A search over the biaxial strain in the (100) plane for a desired minimum direct gap in GeS (Pnma)

The question considered here is which biaxial strain in the (100) plane brings the minimum direct gap of GeS (Pnma) to 0.943 eV, to within 0.010 eV. It is answered by calculations in SIESTA 5.4.2 with LDA. Structural relaxation had been carried out beforehand with rev-vdW-DF2, and the resulting structures were used without further change. Runs were possible at -1.5, -1, -0.5 and 0 % only, and the discussion below is confined to these settings.

Beginning at 0 %, the first run returns 1.024 eV.

An extreme setting was chosen for the first run, and the result exceeds the target. Consequently the search is confined to one side of the range. The next run, at -1 %, returns 0.849 eV.

The straight line defined by the last two results crosses the target at roughly -0.46 %. The run at -0.5 %, the nearest setting, gives 0.938 eV.

The result agrees with the target of 0.943 eV to within the tolerance, so no further runs are required.